For MgF2 (fluorite), the strain along [110] under uniaxial stress is sought that brings the minimum optical phonon frequency to 215 cm⁻¹, within 3 cm⁻¹, using PBE calculations in GPAW. No setting other than -3, -2, -1 and 0 % can be run.

The search starts at -3 %, which gives 177 cm⁻¹. Since the first run sat at the edge of the available settings and fell short of the target, the search can move in one direction only. -1 % comes next and yields 214 cm⁻¹. The result lies close enough to 215 cm⁻¹, within the tolerance, and the search is complete.